We are looking among 11 crystals of space group P4/mmm that contain phosphorus for one with a density of 3.4 g/cm³, to within 0.1 g/cm³. Each candidate is calculated separately with PBE in the unnamed plane-wave code. Each candidate's mean atomic mass is known in advance and given below.

| candidate | mean atomic mass (u) |
|---|---|
| ScGa3P2 | 53 |
| NaVP | 35 |
| B2SbP3 | 39 |
| BP | 21 |
| Ti4BeP | 39 |
| Zr2VP2O | 52 |
| SbP | 76 |
| ScIn3SbP | 90 |
| BiP | 120 |
| GaP3 | 41 |
| Si3P | 29 |

To pick candidates we lean on earlier results for crystals of space group P4/mmm that contain phosphorus: those with a higher mean atomic mass mostly have a higher density.

1. The first candidate is B2SbP3. Its density comes out as 3.8 g/cm³.
2. The result is above the target. We move to a lower mean atomic mass and pick Si3P (29 u), which gives 3.3 g/cm³.

The result lies within the tolerance, so this crystal is the one we wanted.